Which crystal should we pick? The candidates are 9 crystals of space group Imm2 that contain phosphorus. The goal is a transverse speed of sound of 2.516 km/s, within 0.040 km/s. We compute the transverse speed of sound of each candidate separately, with PBEsol in the unnamed code. From earlier calculations, we have the following values of volume per atom.

```
candidate   volume per atom (Å³)
Al5As2P3                  21.372
Ga3AsP2                   20.912
In3AsP2                   26.276
In5Sb2P3                  28.733
In5AsP3N                  23.555
AgSi2P3                   19.089
Ga3SbAsP                  23.589
Ga5AsP4                   20.587
GaIn4As2P3                25.350
```

We can use a trend seen in crystals of space group Imm2 that contain phosphorus. Those with a larger volume per atom mostly have a lower transverse speed of sound.

1. Our first calculation is for Ga5AsP4. It gives 3.399 km/s.
2. Since the value exceeds the target, the next candidate should have a larger volume per atom. This is GaIn4As2P3, at 25.350 Å³, which yields 2.526 km/s.

This crystal meets the target, 2.516 km/s, and we stop after two runs.